The target is a minimum direct gap of 4.989 eV, with a tolerance of 0.100 eV, and the candidates are 10 crystals that contain gallium. Their minimum direct gap is calculated individually with PBE0 in VASP. The geometries on which these values rest were obtained by relaxation with PBEsol.

The mean atomic mass of each candidate is already known and is listed in the following table.

| candidate | mean atomic mass (u) |
|---|---|
| YSc2GaN4 (Pmmm) | 38.1 |
| AlGaB2N4 (Cm) | 21.8 |
| Ga3InN4 (P-43m) | 47.5 |
| Ga2SbP (P-4m2) | 73.0 |
| Ga2InBiO6 (R3) | 55.9 |
| Sc2AlGaN4 (I-4) | 30.3 |
| GaAlP2 (P3m1) | 39.7 |
| GaInCu2Te4 (I-4) | 102.8 |
| ScGaB2N4 (Cm) | 24.0 |
| AlGa2InO6 (R3) | 37.7 |

Within crystals that contain gallium, those with a higher mean atomic mass have in earlier results mostly shown a smaller minimum direct gap. The next candidate is chosen with this in mind. The search begins with AlGaB2N4. Its minimum direct gap is 6.104 eV. This is too high, so a crystal with a higher mean atomic mass is taken next: GaAlP2, with a mean atomic mass of 39.7 u. It gives 3.194 eV. The last two results, connected by a straight line, point to a mean atomic mass of about 28.7 u. The next candidate is therefore Sc2AlGaN4, whose mean atomic mass of 30.3 u is closest. Its result is 4.925 eV. Since this crystal matches the target of 4.989 eV, the search concludes with it.